# The density of Cd5SeS4 (R3m) as a function of pressure

The aim was to find the pressure at which the density of Cd5SeS4 (R3m) came to 5.415 g/cm³, within 0.030 g/cm³. The runs used Stillinger-Weber in LAMMPS. Only a fixed set of settings was available for the simulations: 0, 2, 4 and 6 GPa.

The search began at 0 GPa, which gave 5.032 g/cm³. With the current value too low, the search drew on a basic fact: pressure raises the density. Following it, the next run was made at 4 GPa and gave 5.353 g/cm³. The change was in the right direction but too small, so 6 GPa was tried next and gave 5.503 g/cm³. Although 5.415 g/cm³ fell between the values for 4 GPa and 6 GPa, neither was within the tolerance, and no setting lay between them. 4 GPa was the closer, giving 5.353 g/cm³. A straight-line estimate between the pair placed the target at about 4.8 GPa.